The task is to find the share of In replaced by Al at which the lattice parameter a of GaInAs2 (P-4m2) reaches 5.878 Å, within 0.010 Å. This is answered by calculations with MACE-MPA-0+D3(BJ) in MACE. The settings for which runs can be made are limited to 0, 33.3, 66.7 and 100 %. Values between or beyond these cannot be calculated.

The first run, at 33.3 %, gives 5.812 Å. As the value falls short of the target and one point gives no direction, a second calculation is carried out at 66.7 %. It yields 5.755 Å.

Since the last step went the wrong way, 0 %, on the opposite side, is tried next. The result is 5.884 Å. This lies within the tolerance of the target value, and no further runs are needed. By interpolation between the runs, a value of exactly 5.878 Å corresponds to about 2.8 %.